**Crystals of space group R3m: selection by refractive index**

One of 12 crystals of space group R3m is to be found whose refractive index is 2.692, to within 0.030. PBEsol calculations in VASP 6.6.1 treat one candidate at a time.

The minimum direct gap of each candidate is known from earlier calculations and listed below.

```
candidate	minimum direct gap (eV)
Sc2O3	3.6
Y2ScGaN4	1.3
HfSiGe4N8	1.9
NaNbO3	3.2
MgZnTeSe	1.5
ScInN2	1.3
Be4CdSe2S3	2.1
NaAgCl2	1.9
Zn3CdSeS3	1.4
AlGaB2N4	3.6
ZrTiSn2O6	2.2
KIO3	2.1
```

In earlier results for crystals of space group R3m, minimum direct gaps and refractive indices mostly move in opposite directions. A larger minimum direct gap thus suggests a lower refractive index. For NaAgCl2, the first candidate, the refractive index is 1.720. The result is below the target. A smaller minimum direct gap is needed, so ScInN2 (1.3 eV) comes next and gives 2.668. The search is over: this is the crystal sought. Total: two runs.